Calculations with PBE+D3(BJ) in the unnamed code are carried out at several values of the biaxial strain in the (100) plane until the band gap of PtSnS4 (P2/m) lies within 0.01 eV of 0.76 eV. Only the settings -1, -0.5, 0, +0.5 and +1 % may be used for the runs.

The search begins at 0 %, which gives 0.70 eV. The result lies below the target. To learn which way to go, a second calculation is made at -0.5 %, giving 0.76 eV. The result meets the target within the tolerance, and the search stops here, after two runs.